Sought here is the biaxial strain in the (0001) plane at which Bi4TeSe3 (R-3m) attains a mean nearest-neighbour distance of 3.087 Å, within 0.001 Å, as calculated with PET-MAD-S 1.6 in UPET. At present, runs can be set up at -1, 0, +1 and +2 % only.

The first run, at 0 %, gives 3.081 Å. Because stretching a crystal usually moves its atoms apart, a value that is too low calls for a move toward +2 %. The run there gives 3.096 Å. A straight line through the last two runs reaches the target at about +0.8 %. The nearest available setting is +1 %, which gives 3.087 Å. Since the result falls within the tolerance of the target, the search ends.

In the table that follows, each run is given in the order in which it was performed.

| strain (%) | mean nearest-neighbour distance (Å) |
|---|---|
| 0 | 3.081 |
| 2 | 3.096 |
| 1 | 3.087 |